### Finding the strain along [100] under uniaxial stress at which Zn6TeS5 (Cm) attains a chosen transverse strain

The aim here is to find at which strain along [100] under uniaxial stress the transverse strain of Zn6TeS5 (Cm) comes to -0.522 %, within 0.060 %. I answer this with PBE calculations in VASP. Calculations can be carried out only at the following settings: -2, -1, +1 and +2 %.

I began at -1 % and obtained 0.277 %.

The value obtained so far was too high. Since a crystal that is stretched in one direction usually shrinks across it, I chose +2 % as the next setting, which gave -0.553 %.

This is close enough to -0.522 % to fall within the tolerance, so no further runs were needed.

Between the computed settings, -0.522 % would be reached exactly at approximately +1.89 %.